The target is a volume per atom of 9.43 Å³ for BaCaRe2H18 (P-3m1), with a tolerance of 0.01 Å³. Runs with PBE in GPAW are made at different values of the strain along [0001] under uniaxial stress until it is met. Calculations are available only at 0, +1.2, +2.4 and +3.6 %.

A first run at 0 % gives 9.29 Å³. The value so far is too low. It is known that stretching a crystal usually gives it more volume. The next run therefore uses +1.2 %, which gives 9.34 Å³. A linear estimate from the last two results points to about +3.4 %. The closest setting that can be used is +3.6 %. It yields 9.44 Å³. This result is within the tolerance. No further run is needed.